At what biaxial strain in the (001) plane is the volume per atom of Fe2CoNi (P4/mmm) equal to 11.37 Å³, within 0.01 Å³? optB88-vdW calculations in VASP give the answer. Runs are possible only at the following settings: 0, +1, +2 and +3 %.

The first run, at 0 %, gives 11.22 Å³.

The value so far is too low. Since stretching a crystal usually gives it more volume, the next setting is +2 %. It gives 11.33 Å³.

A linear estimate from the last two runs puts the target near +2.7 %. The closest setting, +3 %, gives 11.37 Å³.

The result lies within the tolerance, so no further run is needed.

All runs described above are collected here in the order of execution.

```
strain (%)  volume per atom (Å³)
0                          11.22
2                          11.33
3                          11.37
```